Effect of biaxial strain in the (001) plane on the volume per atom of SrNb2PbO6 (P4/mmm)

The aim is to find the biaxial strain in the (001) plane at which the volume per atom of SrNb2PbO6 (P4/mmm) reaches 13.9 Å³, within 0.1 Å³. This is determined by calculations with PBE in VASP 6.6.1. Results may be obtained at -2.4, -1.2, 0, +1.2 and +2.4 %, but not at intermediate or other settings.

Starting at 0 %, the calculation gives 13.5 Å³.

At this stage the result was too low. It is known that stretching a crystal usually gives it more volume. Accordingly, the search moved to +2.4 %, where the calculated value was 13.9 Å³.

The run at +2.4 % gives 13.9 Å³, which meets the target. In total, two runs were made.